### Selecting from crystals that contain arsenic by maximum zone-centre phonon frequency without LO shift

Our target is a maximum zone-centre phonon frequency without LO shift of 778.7 cm⁻¹, with a tolerance of 20.0 cm⁻¹. The candidates are 9 crystals that contain arsenic. We compute their maximum zone-centre phonon frequencies without LO shift one by one with PBEsol in the unnamed plane-wave code.

Before starting, we collect the bulk modulus of each candidate. These results come from earlier calculations and appear in the table below.

```
candidate    structure  bulk modulus (GPa)
Al2In2SbAs3       Amm2               58.24
In6SbAs4P         P3m1               54.06
In5Sb3As2         Imm2               47.03
Ga4SbAs2P           Cm               64.80
Ba2TaAsO6        Fm-3m              152.03
B3SbAsP           P3m1              132.20
InAs         rock salt               71.74
Ga2In4As3P3       P3m1               63.67
CdGeAs2          I-42d               60.77
```

Earlier results for crystals that contain arsenic show a trend. Those with a higher bulk modulus mostly have a higher maximum zone-centre phonon frequency without LO shift. We use this to guide the choice. First we take In6SbAs4P. Its maximum zone-centre phonon frequency without LO shift is 298.6 cm⁻¹. That value is too low. A higher bulk modulus should help, so we try B3SbAsP (132.20 GPa). The result is 755.4 cm⁻¹. This is too low. So we choose a crystal with a higher bulk modulus: Ba2TaAsO6, with 152.03 GPa. It gives 774.2 cm⁻¹. This lies within the tolerance. The search therefore stops at this crystal.